I wanted to find the strain along [11-20] under uniaxial stress at which NaLi2H3 (P-3m1) had a uniaxial stress of −0.77 GPa, to within 0.10 GPa, and ran MACE-MPA-0 calculations in MACE to find it. Runs were possible at -2, -1, +1 and +2 % and at no other settings.

Starting at −2 %, I got −1.47 GPa.

Since more stretching needs more tensile stress and the current value was too low, the next run went to +1 %. That run gave 0.70 GPa.

From a linear estimate based on the last two runs, the target lay at about −1.0 %. I used −1 %, the nearest setting available, and got −0.73 GPa.

That matched the target of −0.77 GPa within the tolerance, so I stopped.

The runs described above, in the order they were made, were as follows:

\begin{tabular}{lr}
\hline
strain (\%) & uniaxial stress (GPa) \\
\hline
-2 & -1.47 \\
1 & 0.70 \\
-1 & -0.73 \\
\hline
\end{tabular}